Our goal is a mean nearest-neighbour distance of 3.60 Å, within 0.04 Å, among 11 crystals of space group Imm2. We run MACE-MPA-0 in MACE on one candidate at a time. Before starting, here is the mean atomic mass of every candidate, taken as known.

```
candidate,mean atomic mass (u)
Rb2Al2As2O7,37.44
Al4InAs2P3,46.55
NiCuRu,74.44
Zr4Hf2TiNbO16,46.61
AlGaTlP3,65.67
LaLuAl2O6,46.38
Al3In2As5,68.52
NbPtSe2S2,85.01
Ba3SrBiSb,138.39
ZrHfCrN3,60.62
BaMnPbAs,118.60
```

Within crystals of space group Imm2, earlier results link the two properties. Crystals with a higher mean atomic mass mostly have a larger mean nearest-neighbour distance, and we pick the next candidate with this in mind. Our first candidate, LaLuAl2O6, gives a mean nearest-neighbour distance of 1.99 Å. Since the result is too low, the next candidate should have a higher mean atomic mass. We take Ba3SrBiSb (138.39 u) and get 3.58 Å. With this result, the crystal we were after has been found.